Density of PbS (rock salt) as a function of share of S replaced by Te

The aim is to find the share of S replaced by Te at which PbS (rock salt) has a density of 7.70 g/cm³, within 0.02 g/cm³. The density is calculated with PET-OMat-S in UPET. Calculations are available only at 0, 25, 50 and 75 %.

A first calculation at 50 % gives 7.56 g/cm³. Being below the target, this result alone does not show which way to move. A run at 0 % gives 7.35 g/cm³. A straight line through the two latest runs meets the target at roughly 83 %. The next run is therefore at 75 %, the nearest available setting, giving 7.69 g/cm³. This run is within the tolerance, and the search concludes after three runs.